Among 8 films with (110) faces that contain oxygen, one with a band gap of 1.892 eV within 0.200 eV is searched for. Each candidate is calculated in turn with r2SCAN using the unnamed plane-wave code.

From previous calculations, the mean nearest-neighbour distance is available for each candidate. These values are given below.

| candidate | crystal structure | film | mean nearest-neighbour distance (Å) |
|---|---|---|---|
| Ag2O3(110) | Fdd2 | 16.2 Å | 1.98 |
| WO2(110) | P4_2/mnm | 10.5 Å | 1.94 |
| NiWO4(110) | P2/c | 10.6 Å | 1.86 |
| GeO2(110) | rutile | 15.6 Å | 1.85 |
| Mg2V2O7(110) | C2/m | 10.1 Å | 1.76 |
| YTaO4(110) | C2/c | 14.2 Å | 1.96 |
| BeO(110) | P4_2/mnm | 11.4 Å | 1.58 |
| SiO2(110) | rutile | 12.0 Å | 1.72 |

In choosing among the candidates, use is made of the observation that, for films with (110) faces that contain oxygen, a larger mean nearest-neighbour distance mostly goes with a smaller band gap.

The search starts with Ag2O3(110), for which 0.230 eV is obtained. Too low. A smaller mean nearest-neighbour distance is chosen next, that of NiWO4(110) (1.86 Å), which yields 1.615 eV. A linear estimate from the last two results places the target near a mean nearest-neighbour distance of 1.84 Å. The closest remaining candidate, GeO2(110) at 1.85 Å, yields 2.196 eV. The search is recorded as unsuccessful after three runs. The mean nearest-neighbour distance of the wanted crystal should lie between 1.85 Å and 1.86 Å, as inferred from the results and the rule that guided the search. Among the untried candidates, none has a mean nearest-neighbour distance in that range. Of the computed crystals, NiWO4(110) came closest, at 1.615 eV.